Biaxial strain in the (0001) plane as a route to a target volume per atom in CaLiAlF6 (P-31c)

The question is at which biaxial strain in the (0001) plane the volume per atom of CaLiAlF6 (P-31c) reaches 11.522 Å³, within 0.020 Å³. Calculations with PBEsol in VASP answer it. Calculations are available only at -1.5, -0.75, 0, +0.75 and +1.5 %, so the answer must be chosen from these settings.

The first run, at +0.75 %, gives 11.692 Å³.

It is known that stretching a crystal usually gives it more volume. The present value is too high, so the search moves to −0.75 % and obtains 11.515 Å³.

The result is within the tolerance, which ends the search after two runs.

An interpolation between runs gives about −0.691 % as the setting for exactly 11.522 Å³.